PBEsol+DMFT calculations in w2dynamics 1.1.5 on the bands of Quantum ESPRESSO 7.5 are run on 14 crystals that contain selenium, one at a time, until one shows a quasiparticle mass enhancement of 1.140 within 0.060. The crystal structures had been relaxed with PBEsol before these calculations. The calculations assume a paramagnet at 600 K.

Known maximum lasting d-shell moments from earlier calculations, one per candidate:

```
candidate           max. lasting moment of a d shell (μB)
FeRh2Se4 (P-1)                                        1.3
TaVSe5 (P-1)                                          0.9
BaNiSe3 (P6_3/mmc)                                    0.1
PdPtSe4 (P2_1/c)                                      0.1
NiSe2 (Pa-3)                                          0.2
FeSe (NiAs type)                                      1.6
Ba2NiPtSe6 (P-3m1)                                    0.1
PdPt3Se8 (R-3)                                        0.1
Fe2Se3 (R-3c)                                         0.3
TiSe (NiAs type)                                      0.2
NiSe (rock salt)                                      0.2
Fe4Se3S3 (R32)                                        0.5
NiSe (NiAs type)                                      0.2
Fe2Se2S (C2)                                          0.4
```

The choice follows a trend from earlier results for crystals that contain selenium: where the maximum lasting d-shell moment is larger, the quasiparticle mass enhancement is mostly larger as well. Fe2Se2S is calculated first and gives 1.433. The value is too high. Moving to a smaller maximum lasting d-shell moment, we take NiSe2, whose maximum lasting d-shell moment is 0.2 μB, and obtain 1.318. Since the value exceeds the target, we pick BaNiSe3, with a smaller maximum lasting d-shell moment of 0.1 μB. Its result is 1.135. The result meets the target, so this crystal ends the search.